This search varies the pressure for AlCuF4 (P-43m) until its band gap comes within 0.01 eV of 0.46 eV. Each run uses LDA in CP2K 2026.2. Runs are possible only at 0, 2, 4 and 6 GPa.

We start at 0 GPa and get 0.40 eV.

The first run sits at an end of the available range, and its value is too low. This leaves settings on one side only. The next run uses 4 GPa and gives 0.46 eV. The value falls within the tolerance. No further run is needed.